This search covers 9 crystals of space group R-3m. It seeks an elastic constant C13 of 56.5 GPa (tolerance 4.0 GPa) and calculates it with PBEsol in VASP 6.6.1 for one candidate at a time.

Earlier calculations give the following volume per atom for the candidates.

```json
[
  {"candidate": "Sc2Al2InN5", "volume per atom (Å³)": 10.31},
  {"candidate": "KICl2", "volume per atom (Å³)": 31.37},
  {"candidate": "NaYSe2", "volume per atom (Å³)": 24.92},
  {"candidate": "LuTlS2", "volume per atom (Å³)": 23.97},
  {"candidate": "NiRuSi4", "volume per atom (Å³)": 13.90},
  {"candidate": "SrZnO2", "volume per atom (Å³)": 18.58},
  {"candidate": "Zr3Sn3N8", "volume per atom (Å³)": 13.39},
  {"candidate": "BaSnTe2", "volume per atom (Å³)": 36.81},
  {"candidate": "GaAlSb2", "volume per atom (Å³)": 23.23}
]
```

Earlier results for crystals of space group R-3m show that those with a larger volume per atom mostly have a lower elastic constant C13. This guides the choice here.

1. NiRuSi4 is run first and yields 137.5 GPa.
2. Too high. Next comes KICl2, with a larger volume per atom of 31.37 Å³, giving 7.4 GPa.
3. The last two results, on a straight line, call for a volume per atom near 24.78 Å³. NaYSe2 comes closest with 24.92 Å³ and gives 22.9 GPa.
4. Below the target. A smaller volume per atom is tried with SrZnO2 (18.58 Å³), which gives 51.2 GPa.

After four runs, the search stops without a result. The results so far and the rule behind the search put the volume per atom of the wanted crystal between 13.90 Å³ and 18.58 Å³. No untried candidate lies in that range. The closest result was SrZnO2, with 51.2 GPa.